## Screening crystals that contain palladium for a target elastic constant C33

The search covers 10 crystals that contain palladium and looks for an elastic constant C33 of 203 GPa within 5 GPa. Each candidate is calculated in turn with PET-OMat-S in UPET. From earlier calculations, the candidates have the following values of volume per atom:

| candidate | structure | volume per atom (Å³) |
|---|---|---|
| LaPd2Si | R-3m | 20.382 |
| Mn2CoPd | P4/mmm | 13.472 |
| Fe5Co2Ni2Pd | P4/mmm | 11.990 |
| Pd3Pt3Si2Ge | P-62m | 15.163 |
| ZrHfAl2Pd2 | P-62m | 17.752 |
| NiPd2RuSi2 | P3m1 | 13.498 |
| GaAuPd2 | P4_2/mmc | 15.882 |
| YAl3NiPd | P6_3/mmc | 16.871 |
| Fe3Pd2Pt | P4/mmm | 13.859 |
| HfPdTe4 | P-3m1 | 28.978 |

For crystals that contain palladium, the elastic constant C33 is mostly lower where the volume per atom is larger, according to earlier results. The next candidate is chosen on this basis.

Starting with Mn2CoPd, the result is 209 GPa. Next, with a larger volume per atom: Fe3Pd2Pt (13.859 Å³), giving 253 GPa. For Fe3Pd2Pt, the result moved the wrong way despite its volume per atom, so the rule of thumb is not exact. The search goes on. Since the value is too high, the next candidate is ZrHfAl2Pd2, whose volume per atom is larger (17.752 Å³). Result: 138 GPa. From a straight line through the last two runs, the target lies near a volume per atom of 15.552 Å³. GaAuPd2 (15.882 Å³) is nearest among the rest and gives 201 GPa. The crystal therefore meets the target 203 GPa, which completes the search.